Pressure needed to reach a target minimum direct gap in GeTeO4 (Cmmm)

We look for the pressure at which the minimum direct gap of GeTeO4 (Cmmm) equals 1.663 eV, allowing a tolerance of 0.020 eV. The answer comes from calculations with PBE in CP2K. Calculations are available only at the following settings: 0, 5, 10, 15 and 20 GPa.

We begin at 0 GPa, where the calculation gives 1.473 eV. Run one used an extreme setting and fell short of the target. With only one direction left to try, 5 GPa came next and gave 1.592 eV. From the last two runs, a linear estimate places the target at roughly 8.0 GPa. The next run is at 10 GPa, the closest available setting, and yields 1.651 eV. Since this lies within the tolerance, the search is finished.

The table below lists every run described above, in the order in which it was carried out.

| pressure (GPa) | minimum direct gap (eV) |
|---|---|
| 0 | 1.473 |
| 5 | 1.592 |
| 10 | 1.651 |